This search determines which of 11 crystals of space group P-1 that contain oxygen reaches an effective electron mass of 2.1 mₑ within 0.1 mₑ. The effective electron mass is obtained with rVV10 in the unnamed code, for one candidate per run.

For each candidate, the band gap from earlier calculations is as follows.

| candidate | band gap (eV) |
|---|---|
| H2C10SO2F4 | 2.6 |
| PdPtSe4O10 | 0.7 |
| TeH2C10O2F4 | 2.3 |
| TeH5C9ClO | 0.8 |
| HgH14C14N2Cl2O | 1.9 |
| H15C14SO | 0.6 |
| H16C11O2 | 2.7 |
| PH13C16O2 | 1.1 |
| H3C4S2NO | 1.0 |
| H2SeC10O2F4 | 2.5 |
| PdPtS4O10 | 0.5 |

Earlier results for crystals of space group P-1 that contain oxygen show that those with a larger band gap mostly have a smaller effective electron mass. This guides the choice of candidates.

1. The search begins with TeH5C9ClO, which gives 2.6 mₑ.
2. Since the value exceeds the target, the search moves to a larger band gap. PH13C16O2, at 1.1 eV, gives 2.0 mₑ.

The value lies within the tolerance around the target of 2.1 mₑ, so this crystal is the one sought.